The question is which of 10 crystals that contain nitrogen has a formation energy of -1.2151 eV/atom, within 0.0300 eV/atom. The formation energy was calculated for one candidate at a time, with PBE in CP2K 2026.2. Listed here is the mean nearest-neighbour distance of each candidate, as obtained in earlier calculations.

```
candidate   structure  mean nearest-neighbour distance (Å)
HfV5N6          P-6m2                                 2.08
AlGa3In4N8         Pm                                 2.01
ScB2N3           P3m1                                 1.64
Y3InN4         P4/mmm                                 2.40
Nb2Mo4N3         C2/m                                 2.10
Hf2CN             R3m                                 2.13
Sc2InN3         P-3m1                                 2.27
Al4As2PN          R3m                                 2.24
Nb3C2N         P6_322                                 2.24
Sc2AlInN4        R-3m                                 2.21
```

The choice of the next candidate is guided by earlier results for crystals that contain nitrogen, in which a larger mean nearest-neighbour distance mostly coincided with a lower formation energy.

For the first candidate, ScB2N3, the formation energy comes out as -0.7075 eV/atom.

The value is too high. Moving to a larger mean nearest-neighbour distance, the next candidate was AlGa3In4N8, with 2.01 Å, and it gave -0.2691 eV/atom.

The result for AlGa3In4N8 moved away from the target, against the rule of thumb, so the mean nearest-neighbour distance is evidently not all that counts. Since the result is above the target, I chose a crystal with a larger mean nearest-neighbour distance, namely Y3InN4 (2.40 Å), which gave -1.2602 eV/atom.

The value is too low. Moving to a smaller mean nearest-neighbour distance, the next candidate was Sc2InN3, with 2.27 Å, and it gave -1.2068 eV/atom.

This crystal is therefore the one that was sought.